Calculations with SCAN in GPAW are run on 11 crystals that contain iron in turn. The aim is a maximum atomic spin moment of 1.9 μB. The tolerance is 0.1 μB. PBE was used for an earlier relaxation of the crystal structures. The following table lists the density of states near the Fermi level of each candidate. These values come from earlier calculations.

| candidate | structure | DOS within 0.2 eV of the Fermi level (states/eV per atom) |
|---|---|---|
| FeGe | P6_3/mmc | 0.796 |
| FeCo | CsCl type | 0.343 |
| VFeIrGe | F-43m | 0.321 |
| Mn3FeSi4 | R3 | 0.341 |
| FePd | CsCl type | 1.044 |
| FeGe | zinc blende | 0.781 |
| VFeCoGe | F-43m | 0.269 |
| FeGe | P6/mmm | 0.562 |
| Fe2PI | P-6m2 | 1.177 |
| FePt | CsCl type | 1.090 |
| FePd | P4/mmm | 0.603 |

Among crystals that contain iron, a higher density of states near the Fermi level mostly goes with a larger maximum atomic spin moment. The search uses this to choose the next candidate.

The first calculation is for FePd (CsCl type). The maximum atomic spin moment is 3.3 μB. The value is too high. VFeIrGe is calculated next, because its density of states near the Fermi level of 0.321 states/eV per atom is lower. The result is 2.2 μB. Since the value is too high, the next crystal needs a lower density of states near the Fermi level. VFeCoGe has a density of states near the Fermi level of 0.269 states/eV per atom. Its calculated value is 1.3 μB. The search ends without a match. The results so far and the search rule place the wanted density of states near the Fermi level between 0.269 states/eV per atom and 0.321 states/eV per atom. None of the untried candidates has a value in that range. The closest result was for VFeIrGe, with 2.2 μB.